**Searching crystals that contain nitrogen for a target elastic constant C13**

Which of 11 crystals that contain nitrogen has an elastic constant C13 of 191.5 GPa, within 7.0 GPa? Each candidate is calculated in turn. The calculations use PBEsol in VASP. For each candidate, the volume per atom is known from previous calculations. The table collects these values.

```
candidate	structure	volume per atom (Å³)
YScInN3	P3m1	12.66
VWN2	P-6m2	9.28
TaNb2CN2	P-6m2	10.84
TiBN2Cl	I-4m2	11.82
LiCSN	R3m	20.31
Nb2AlN	R-3m	13.93
Ga4InN5	I-4	12.09
AgPN2	I-42d	10.87
CuTeCN	P6_3mc	22.82
WMoN2	P6_3/mmc	9.92
AlGaIn2N4	P-42m	13.04
```

The candidates are crystals that contain nitrogen. For such crystals that contain nitrogen, earlier results link a larger volume per atom with a lower elastic constant C13 in most cases. The choice relies on this link.

First candidate: Nb2AlN. The calculation gives 166.9 GPa. The result is below the target. So a crystal with a smaller volume per atom comes next: Ga4InN5, at 12.09 Å³. It yields 139.7 GPa. Against the rule of thumb, Ga4InN5 moved the value away from the target. The volume per atom does not settle everything. The search carries on. To raise the result, we look for a crystal with a smaller volume per atom. VWN2, at 9.28 Å³, gives 192.4 GPa. The match is found. The search ends here, after three runs.